A crystal with a volume per atom of 15.0 Å³ within 0.3 Å³ is sought among 10 crystals of space group Im-3m that contain boron. The calculations, performed one candidate at a time, employ PBE in the unnamed plane-wave code.

Known values of mean atomic mass for the candidates are given below.

```
candidate  mean atomic mass (u)
Ru4B                      83.02
Ti4B                      40.46
B3C                       11.11
SiB4                      14.27
Zr4B                      75.14
CaB12                     13.06
Nb3B                      72.38
Mg3TiB4                   20.50
HfB3                      52.73
CaB3F4                    18.56
```

For crystals of space group Im-3m that contain boron, prior data suggest that the mean atomic mass and the volume per atom rise together: a higher mean atomic mass mostly coincides with a larger volume per atom. This relation is used to guide the search.

1. We begin with B3C, for which the volume per atom comes out as 6.3 Å³.
2. With the result too low, Zr4B is selected for its higher mean atomic mass (75.14 u). Its calculated value is 20.6 Å³.
3. Drawing a straight line through the last two points, the target corresponds to a mean atomic mass near 50.07 u. Of those left, HfB3 is closest at 52.73 u, and its result is 11.8 Å³.
4. This result is too low, so a crystal with a higher mean atomic mass is chosen next: Nb3B, with a mean atomic mass of 72.38 u. It gives 16.9 Å³.

After four runs, no crystal satisfying the criterion was identified. The closest result is 16.9 Å³ for Nb3B. According to the guiding rule and the data collected, the sought crystal should exhibit a mean atomic mass between 52.73 u and 72.38 u, and none of the candidates not yet examined lies there.